## BAs (zinc blende): setting the minimum direct gap by adjusting the strain along [001] under uniaxial stress

You wanted to know what strain along [001] under uniaxial stress brings the minimum direct gap of BAs (zinc blende) to 3.103 eV, give or take 0.008 eV. I ran LDA calculations in VASP 6.6.1 to find out. I should mention that I'm limited to 0, +0.8, +1.6 and +2.4 %, and runs at any other setting aren't possible.

At 0 %, the starting point, the result was 3.274 eV. The first run used a setting at one end of the range, and its result was too high. That leaves only the settings on one side, so I tried +0.8 % next, which gave 3.216 eV. Going by a straight line through the two most recent runs, the target should lie near +2.36 %. I used the nearest available setting, +2.4 %, which gave 3.105 eV. That falls within the tolerance, so no further runs were needed.